Which of 11 crystals of space group I-4m2 reaches a maximum zone-centre phonon frequency without LO shift of 678 cm⁻¹, within 20 cm⁻¹? To answer this, the maximum zone-centre phonon frequency without LO shift is computed with PET-OMat-S in UPET for one candidate at a time.

Each candidate's volume per atom has been calculated before, and the table below summarizes these results.

\begin{tabular}{lr}
\hline
candidate & volume per atom (Å³) \\
\hline
YAl2Ga4AsN8 & 12.742 \\
AlIn2SbAs2 & 29.496 \\
In5As2P3 & 27.697 \\
AlGa2P3 & 20.872 \\
Si7Pb3 & 25.832 \\
BaMgTa2N4 & 13.701 \\
AlGa2As2N & 19.071 \\
ZrPdRuSi2 & 15.746 \\
Si4Ge5Sn & 23.369 \\
Ga2SbAs2P & 26.050 \\
Si5Ge2C3 & 14.134 \\
\hline
\end{tabular}

In earlier results for crystals of space group I-4m2, crystals whose volume per atom is larger mostly have a maximum zone-centre phonon frequency without LO shift that is lower, which serves as a guide for the selection.

1. For AlIn2SbAs2, the first crystal calculated, the maximum zone-centre phonon frequency without LO shift is 317 cm⁻¹.
2. Since the result lies below the target, a crystal with a smaller volume per atom is taken next: BaMgTa2N4, at 13.701 Å³, which gives 642 cm⁻¹.
3. With the last result too low, YAl2Ga4AsN8 is chosen next for its smaller volume per atom of 12.742 Å³. Its calculation gives 688 cm⁻¹.

This crystal satisfies the target within the tolerance, which ends the search after three runs.